# Exercise: choosing from crystals that contain lead by band gap

The exercise asked which of 13 crystals that contain lead had a band gap of 2.05 eV, within 0.10 eV. The band gap was calculated with SCAN in VASP, one candidate at a time. We took the crystal structures as previously relaxed with PBE. For every candidate, the mean atomic mass had been known beforehand. The table below gave it.

| candidate | structure | mean atomic mass (u) |
|---|---|---|
| Ti2SnPb3O9 | Cm | 65.34 |
| Pb3C | P-4m2 | 158.40 |
| Sn2Pb2TeSe2S | P4/mmm | 121.18 |
| HgPb2Se3 | P-3m1 | 141.98 |
| ZrTiPb2O6 | P4mm | 64.95 |
| CaPb3 | Cu3Au type | 165.42 |
| Cs2Pb2Br3Cl3 | P-4m2 | 102.63 |
| Cd3Pb3B2C2 | P-6m2 | 100.45 |
| CdPb3Se4 | Pm-3m | 131.24 |
| ZrSnPb2O6 | Pmm2 | 72.03 |
| PbZrO3 | P4mm | 69.28 |
| Mg2Sn2PbS5 | I4/mmm | 65.35 |
| ScPb2BiO6 | Fm-3m | 76.43 |

Among crystals that contain lead, earlier results showed that the band gap was mostly smaller where the mean atomic mass was higher. The search followed this trend. The search started with Sn2Pb2TeSe2S. Its band gap was 0.00 eV. The value lay below the target, so the search moved to a lower mean atomic mass. For ZrTiPb2O6, with 64.95 u, the calculation gave 2.78 eV. A straight line through the last two results put the target at a mean atomic mass of about 79.72 u. Of the remaining candidates, ScPb2BiO6 came nearest, at 76.43 u, and gave 2.08 eV. With the value inside the tolerance around the target of 2.05 eV, this crystal was the answer, found after three runs.